### A target Debye temperature among crystals that contain selenium

The aim is to find, among 13 crystals that contain selenium, one with a Debye temperature of 167.6 K, to within 9.0 K. The Debye temperature is calculated with WC in SIESTA 5.4.2, one candidate at a time.

Each candidate's mean atomic mass is known in advance:

<table>
<tr><th>candidate</th><th>structure</th><th>mean atomic mass (u)</th></tr>
<tr><td>Mg3SnSe4</td><td>Pm-3m</td><td>63</td></tr>
<tr><td>Cu2HgSiSe4</td><td>I-42m</td><td>84</td></tr>
<tr><td>HgCdSe2</td><td>P-4m2</td><td>118</td></tr>
<tr><td>FeRuSe4</td><td>P2/m</td><td>79</td></tr>
<tr><td>Sn2SeO3</td><td>R-3m</td><td>61</td></tr>
<tr><td>BaAu2Se2</td><td>I4/mmm</td><td>138</td></tr>
<tr><td>Li2HgSiSe4</td><td>I-42m</td><td>70</td></tr>
<tr><td>Mg2HgTe2Se</td><td>P3m1</td><td>97</td></tr>
<tr><td>CdSe</td><td>zinc blende</td><td>96</td></tr>
<tr><td>InAgSe2</td><td>R-3m</td><td>95</td></tr>
<tr><td>ZnAlSbSe</td><td>R3m</td><td>73</td></tr>
<tr><td>SrSe2</td><td>I4/mcm</td><td>82</td></tr>
<tr><td>LiPSe2</td><td>P4/mmm</td><td>49</td></tr>
</table>

Among crystals that contain selenium, a higher mean atomic mass has mostly gone with a lower Debye temperature in earlier results. The choice follows this.

1. The first candidate is LiPSe2, with a Debye temperature of 377.4 K.
2. As the value is above the target, Mg2HgTe2Se is chosen next for its higher mean atomic mass of 97 u. It yields 164.4 K.

The search ends with this crystal, which meets the target after two runs.